Problem: find one of 9 crystals that contain indium with a volume per atom of 16.869 Å³, allowing 0.600 Å³. Calculations use PBEsol in GPAW, one candidate at a time.

The table lists the known mean atomic mass of every candidate.

| candidate | structure | mean atomic mass (u) |
|---|---|---|
| In3IO4 | P4/mmm | 67 |
| Al2InBi3 | P3m1 | 133 |
| In4Cu | Ccce | 105 |
| Al3In2Sb2As3 | Cm | 78 |
| YInCu2O4 | P-3m1 | 49 |
| In3CuAu2 | P3m1 | 134 |
| In3Cu | P6_3/mmc | 102 |
| La2In8Co | P4/mmm | 114 |
| ZnIn2Te4 | spinel | 115 |

Earlier results for crystals that contain indium show that those with a higher mean atomic mass mostly have a larger volume per atom. This guides the choice of the next candidate.

A first calculation, for Al3In2Sb2As3, yields a volume per atom of 27.292 Å³.

The value exceeds the target, so the choice moves to a lower mean atomic mass. YInCu2O4 (49 u) gives 14.389 Å³.

The result is below target, so a higher mean atomic mass is called for. In3IO4 has 67 u and comes out at 16.460 Å³.

This is the required crystal. The search took three runs.